For HfSn3O8 (Pmmm), a minimum direct gap of 1.611 eV is wanted, with a tolerance of 0.030 eV. The biaxial strain in the (010) plane is changed from run to run, and the minimum direct gap is calculated each time with PBEsol in GPAW. Runs are restricted to a fixed set of settings, namely 0, +1.5, +3 and +4.5 %.

A value of 0.930 eV is found in the first run, which is made at +4.5 %. The search was started at an extreme setting, and the result came out too low. Only one direction is left open. With +3 %, the next run yields 1.156 eV.

If a straight line is drawn through the last two results, the target is reached at about 0.0 %. The run is made at the nearest available setting, 0 %, and gives 1.621 eV. With 1.621 eV at 0 %, the target of 1.611 eV is met, after three runs in total.